We search 9 crystals of two elements for one with a median optical transition energy of 6.1 eV to within 0.1 eV. Candidates are calculated one after another using mBJ in VASP. All structures used here were relaxed beforehand with HSE06.

The table below lists the band gap of the candidates, as obtained in earlier calculations.

| candidate | structure | band gap (eV) |
|---|---|---|
| SiC | zinc blende | 2.339 |
| SiC | P3m1 | 2.713 |
| BAs | zinc blende | 1.749 |
| MgSe | zinc blende | 4.024 |
| Ta2O5 | C2/m | 4.643 |
| BeS | P4_2/mnm | 4.507 |
| BeO | P4_2/mnm | 9.378 |
| FeSi | P2_13 | 0.374 |
| BP | zinc blende | 2.061 |

Earlier results for crystals of two elements show that those with a larger band gap mostly have a higher median optical transition energy. This tendency guides the choice among the candidates.

1. The search begins with BP. Its median optical transition energy is 6.8 eV.
2. Because this is too high, the search moves to BAs, a crystal with a smaller band gap of 1.749 eV. Its result is 6.1 eV.

This crystal matches the target of 6.1 eV within the tolerance and is the one that was looked for.